Using SIESTA and LDA, we search for the strain along [100] under uniaxial stress at which Si3SnC4 (Amm2) reaches a band gap of 0.91 eV within 0.02 eV. Structural relaxation was not part of these runs: it had been done before with PBEsol. Calculations are available only at the following settings: -1.6, -0.8, 0, +0.8 and +1.6 %.

At 0 %, the first result is 0.81 eV. This is too low. With one point we cannot tell which way to go, so a second run is made at -1.6 %. It gives 0.62 eV.

A straight line through the last two runs reaches the target at about +0.84 %. The nearest available setting is +0.8 %, which gives 0.90 eV. With 0.90 eV at +0.8 %, the target is met. In total, three runs were needed.